Finding the biaxial strain in the (001) plane that gives Al3InO6 (Cm) the in-plane stress we want

Our goal here is an in-plane stress of −2.26 GPa for Al3InO6 (Cm), within 0.20 GPa. We vary the biaxial strain in the (001) plane and calculate each setting with SevenNet-l3i5 in SevenNet 0.13.0. Here the calculations cover -1.6, -0.8, +0.8 and +1.6 % and no other settings.

Our first try is at +1.6 %, and it comes out at 2.32 GPa. Right now we are too high. Here the physics helps: more stretching needs more tensile stress. That points us to +0.8 %, which gives 1.13 GPa. If we draw a straight line through the last two points, it reaches the target near −1.48 %. We run the closest available setting, −1.6 %, and get −2.33 GPa. This one lands close enough to −2.26 GPa, inside the tolerance, and the search ends.